**Locating the pressure at which HfSi3C4 (P3m1) reaches a set change in volume per atom**

We search for the pressure that brings the change in volume per atom of HfSi3C4 (P3m1) to -2.25 %, allowing 0.30 %, using r2SCAN in VASP 6.6.1. The available runs cover 5, 10, 15 and 20 GPa and no other settings.

At 15 GPa, the first result is -6.44 %. Too low, but a single run does not tell us the direction. At 20 GPa the result is -8.20 %.

The straight line through the last two results meets the target at roughly 3.1 GPa. Running at the nearest setting, 5 GPa, gives -2.38 %. This is within the tolerance, so the search stops here.